## A crystal with a set Fermi velocity, chosen from crystals with the half-Heusler structure that contain antimony

This section searches 16 crystals with the half-Heusler structure that contain antimony for one whose Fermi velocity is 1.7 ×10⁵ m/s, within 0.3 ×10⁵ m/s. Each candidate is calculated in turn with r2SCAN in VASP.

The following table lists the volume per atom of each candidate, taken from earlier calculations.

| candidate | volume per atom (Å³) |
|---|---|
| MnPtSb | 20.0 |
| CuPtSb | 18.9 |
| HoPtSb | 23.9 |
| HfCoSb | 20.2 |
| ErNiSb | 20.7 |
| HfZnSb | 24.0 |
| ZnNiSb | 17.0 |
| InNiSb | 20.1 |
| MnAuSb | 22.1 |
| MnPdSb | 19.9 |
| MnNiSb | 17.0 |
| MgPtSb | 20.7 |
| MgHgSb | 26.8 |
| DyNiSb | 21.2 |
| TiNiSb | 17.2 |
| TmNiSb | 20.8 |

Since earlier results for crystals with the half-Heusler structure that contain antimony show that those with a larger volume per atom mostly have a lower Fermi velocity, the volume per atom of each candidate offered a guide to where its Fermi velocity would lie. The first candidate is MnNiSb, and its Fermi velocity comes out as 7.8 ×10⁵ m/s. This is above the target, and DyNiSb is chosen next for its larger volume per atom of 21.2 Å³. It yields 0.4 ×10⁵ m/s. The result lies below the target. The next candidate therefore has a smaller volume per atom: HfCoSb, at 20.2 Å³, which gives 1.5 ×10⁵ m/s. This crystal is the one that was looked for, and the search ends after three runs.